# Search among crystals that contain caesium for a set formation energy

Using GPAW with PBEsol, we calculate the formation energy of 8 crystals that contain caesium one by one until one comes to −1.597 eV/atom, within 0.060 eV/atom. Below is the volume per atom of each candidate, as obtained in earlier calculations.

| candidate | structure | volume per atom (Å³) |
|---|---|---|
| CsYO2 | P6_3/mmc | 17.902 |
| Cs2AlGaS4 | C2 | 30.156 |
| Cs2CuAsF6 | P4/mmm | 17.556 |
| CsNaSe | P4/nmm | 36.974 |
| Cs2ScCuCl6 | P-3m1 | 26.827 |
| CsLuC2O6 | C2/c | 15.040 |
| Cs4Hg2Te3S | Pm | 44.021 |
| Cs2LiGaBr6 | P4/mmm | 30.661 |

The choice is guided by earlier results for crystals that contain caesium: where the volume per atom is larger, the formation energy is mostly higher as well.

1. The first candidate is CsYO2, and its formation energy comes out as −2.741 eV/atom.
2. This is too low, so the next candidate has a larger volume per atom: CsNaSe, with 36.974 Å³. It gives −0.802 eV/atom.
3. A straight line through the last two results puts the target at a volume per atom of about 29.154 Å³. Of the remaining candidates, Cs2AlGaS4 comes nearest (30.156 Å³), and it gives −1.218 eV/atom.
4. From the last two results, a linear estimate points to a volume per atom of roughly 23.944 Å³. Among those left, Cs2ScCuCl6 is closest with 26.827 Å³. It returns −1.860 eV/atom.

Status: no match found. The rule guiding the search, together with the results so far, puts the required volume per atom between 26.827 Å³ and 30.156 Å³. None of the candidates not yet computed lies there. Closest result: Cs2ScCuCl6, with −1.860 eV/atom.